The aim is to identify one of 9 films with (10-10) faces with a surface energy of 1.28 J/m², accurate to 0.07 J/m², and SevenNet-l3i5 calculations in SevenNet are carried out candidate by candidate. For each of the candidates, the mean nearest-neighbour distance has already been calculated in earlier work, and these values are collected in the table below.

```
candidate             crystal structure    film  mean nearest-neighbour distance (Å)
NbFe2(10-10)                   P6_3/mmc   4.1 Å                               2.3910
Ti2GaC(10-10)                  P6_3/mmc  10.5 Å                               2.2510
Pt2Ge(10-10)                      P-62m  17.8 Å                               2.5186
FePd(10-10)                        R-3m   3.9 Å                               2.4469
ZrHf2CN2(10-10)                   P-3m1   8.4 Å                               2.1609
Mg3Cd3Te2SeS3(10-10)               P31m  19.5 Å                               2.5431
TiTaB2(10-10)                      R-3m   3.7 Å                               1.9776
HfW5N6(10-10)                     P-31m   4.3 Å                               2.1114
LaYO3(10-10)                        R32   3.5 Å                               2.1867
```

The choice of candidates was guided by earlier results for films with (10-10) faces, in which a larger mean nearest-neighbour distance is mostly accompanied by a lower surface energy.

The search starts with HfW5N6(10-10), for which the calculation gives 1.93 J/m².

The value lies above the target, which points to a candidate whose mean nearest-neighbour distance is larger. For Ti2GaC(10-10), with 2.2510 Å, the result is 2.06 J/m².

The result for Ti2GaC(10-10) has moved away from the target, contrary to the rule of thumb, so the mean nearest-neighbour distance is evidently not all that matters. As the result exceeds the target, the search turns to a crystal with a larger mean nearest-neighbour distance, namely FePd(10-10) (2.4469 Å), and obtains 1.33 J/m².

This value matches the target of 1.28 J/m² within the tolerance, so this crystal is the one sought.